Matching a prescribed elastic constant C12 within a set of crystals of space group R3 that contain antimony

One at a time, 8 crystals of space group R3 that contain antimony are calculated with PET-OMAD-S in UPET 0.3.1 until one gives an elastic constant C12 of 66 GPa within 1 GPa. The table below lists the formation energy of each candidate, known from earlier calculations.

| candidate | formation energy (eV/atom) |
|---|---|
| AlGa7Sb2As6 | -0.156 |
| Ga7Sb3As4 | -0.218 |
| Ga7Sb3P4 | -0.249 |
| Ga6SbAs4P | -0.277 |
| Al6SbAs4P | -0.385 |
| Ag6SbPS6 | -0.111 |
| Ga7Sb3AsP3 | -0.241 |
| SrGaSb | -0.481 |

Earlier results for crystals of space group R3 that contain antimony indicate that those with a higher formation energy mostly have a lower elastic constant C12, which is used to guide the search.

We begin with Ga7Sb3As4, obtaining 33 GPa. A lower formation energy is needed, and SrGaSb (-0.481 eV/atom) is calculated next, returning 66 GPa. With this, the crystal sought is found after two runs.